Adjustment of pressure to reach the required mean nearest-neighbour distance of InCuI4 (C2/m)

The objective was a mean nearest-neighbour distance of 2.805 Å (tolerance 0.005 Å) for InCuI4 (C2/m), adjusted through the pressure. Runs were done in VASP 6.6.1 with r2SCAN+D3(BJ). The available runs covered 0, 2, 4 and 8 GPa, and nothing in between or beyond.

The first run, at 0 GPa, gave 2.867 Å. The last result was too high. The next setting, 2 GPa, was chosen on the side indicated by the fact that pressure usually brings the atoms closer together. It gave 2.831 Å. A straight-line estimate through the last two results gave roughly 3.4 GPa. Rounded to the nearest available setting, 4 GPa, this yielded 2.803 Å. That value lay within the tolerance, and the search was closed.